Task: among 11 crystals that contain antimony, find one with a mean nearest-neighbour distance of 2.0554 Å (tolerance 0.0300 Å). Method: MACE-MPA-0+D3(BJ), in MACE 0.3.16, one candidate per run.

The table gives the known mean atomic mass of each candidate.

| candidate | structure | mean atomic mass (u) |
|---|---|---|
| TiCoSb | half-Heusler | 76 |
| GaInSb2 | Pmn2_1 | 107 |
| B2SbP | R3m | 44 |
| In4Sb2AsP | P3m1 | 101 |
| CaSb2O6 | P-31m | 42 |
| Ga4SbAsP2 | P-42m | 67 |
| Al2BSbAs2 | Imm2 | 56 |
| AlGaIn3Sb5 | R3m | 105 |
| AlGaIn2Sb4 | Fmm2 | 102 |
| BiSbTe3 | C2/m | 143 |
| Al3SbP2 | Cc | 44 |

Earlier results for crystals that contain antimony show that those with a higher mean atomic mass mostly have a larger mean nearest-neighbour distance. This guides the choice among the candidates.

The first candidate is Al2BSbAs2. Its mean nearest-neighbour distance: 2.2501 Å. Since the last result is too high, the next candidate has a lower mean atomic mass: CaSb2O6, at 42 u, giving 2.0539 Å. The result matches the target 2.0554 Å, so this is the crystal looked for. The search stops after two runs.